# Choice of a crystal among crystals that contain selenium by volume per atom

The task is to find, among 15 crystals that contain selenium, one with a volume per atom of 25.703 Å³ within 0.400 Å³. Candidates are calculated one by one with Stillinger-Weber in LAMMPS. The mean atomic mass of each candidate is already known:

```
candidate      structure  mean atomic mass (u)
Zn2TeSe               Cm                  84.3
Cd4Te2SeS           Amm2                 102.0
Cd2Hg2TeSe2S          Pm                 118.0
Zn8Cd2Te5Se4S         Pm                  86.7
Zn7Se2S5           I-4m2                  55.4
Zn2CdSeS2          I-4m2                  64.4
Cd3HgTe2Se2         Pmm2                 118.9
Hg4SeS3               Cm                 122.2
ZnCdHg2SeS3         Pmm2                  94.3
ZnCd2Te2Se         I-4m2                 104.1
Zn3CdSe2S2           R3m                  66.3
Zn7SeS6             Imm2                  52.1
Zn6Te5Se           P-4m2                  92.4
Zn8Se5S3             R3m                  63.4
Zn2CdSe3            P3m1                  80.0
```

Among crystals that contain selenium, a higher mean atomic mass has mostly gone with a larger volume per atom in earlier results, and the search uses this as a guide.

For the first candidate, Zn2CdSeS2, the volume per atom comes out as 22.554 Å³. This is too low, so the next candidate has a higher mean atomic mass: Zn8Cd2Te5Se4S, at 86.7 u. It gives 26.173 Å³. A straight line through the two latest results gives about 83.8 u for the mean atomic mass. The nearest candidate left, Zn2TeSe at 84.3 u, gives 25.639 Å³. This is the crystal that was looked for, and the search stops here.